To find which of 10 crystals of three elements reaches a minimum direct gap of 0.66 eV (within 0.10 eV), candidates were run one by one with WC in GPAW.

Earlier calculations give the volume per atom for every candidate, as listed below.

```
candidate     structure  volume per atom (Å³)
SiPbS3              R3c                  26.6
SrCaF4           P4/mmm                  14.6
ScAlN2             R-3m                   9.8
LiInO2         I4_1/amd                  10.9
CdPbS2             R-3m                  22.5
LuScO3             P3m1                  11.7
Si5CN8            F-43m                   7.8
InAlN2             R-3m                  10.4
ZrInAu     half-Heusler                  22.1
NbRhGe     half-Heusler                  17.3
```

Guided by earlier results for crystals of three elements, where a larger volume per atom mostly came with a smaller minimum direct gap, the search picks candidates accordingly.

Run 1: LuScO3, with 3.93 eV.

Next, ZrInAu, picked for its larger volume per atom of 22.1 Å³ because the last value was too high. It returns 0.53 eV.

Next, NbRhGe, picked for its smaller volume per atom of 17.3 Å³ because the last value was too low. It returns 0.97 eV.

After three runs, the search ends without a candidate. The guiding rule and the data collected place the required volume per atom between 17.3 Å³ and 22.1 Å³, and no remaining untried candidate lies there. Closest result: ZrInAu, with 0.53 eV.